**Biaxial strain in the (10-10) plane as a means of setting the mean nearest-neighbour distance of LaYAl2O6 (R32)**

Using MACE at the MACE-MPA-0 level, we search for the biaxial strain in the (10-10) plane at which LaYAl2O6 (R32) attains a mean nearest-neighbour distance of 1.972 Å, to within 0.002 Å. No settings other than -3, -2, -1 and 0 % were included in the calculations.

An initial run at −2 % yields 1.985 Å. The result to date is too high. It is established that stretching a crystal usually moves its atoms apart, so the search continues with −3 %, for which a value of 1.972 Å is obtained. Agreement with 1.972 Å is thus achieved within the tolerance, concluding the search after two runs.